The search covers 10 crystals that contain lead, of which one with a band gap of 3.49 eV, to within 0.10 eV, is required. Each candidate is calculated individually with HSE06 in the unnamed plane-wave code. The crystal structures had been relaxed beforehand with r2SCAN.

Known values of the mean atomic mass for all candidates are collected in the table below.

| candidate | structure | mean atomic mass (u) |
|---|---|---|
| ZnSn2Pb3Te6 | C2/m | 140.83 |
| In3Ru2Pb | Pmmm | 125.63 |
| In2Pb3O6 | I4/mmm | 86.11 |
| ZrTiPb2O6 | Fm-3m | 64.95 |
| HgPbTeSe | Pmm2 | 153.59 |
| In3Ru2Pb | Pmna | 125.63 |
| MoPbO4 | I4_1/a | 61.19 |
| ZrHf2Pb3O9 | Cmmm | 80.92 |
| In3Ru2Pb | Pmma | 125.63 |
| In3Ru2Pb | Fmmm | 125.63 |

Among crystals that contain lead, a higher mean atomic mass has in earlier results mostly gone together with a smaller band gap. The search draws on this tendency.

The search begins with MoPbO4, whose band gap is calculated to be 3.74 eV. To lower the result, the search moves to a higher mean atomic mass, selecting ZrTiPb2O6 (64.95 u). The value obtained is 3.56 eV. This identifies the crystal sought, and the search concludes after two runs.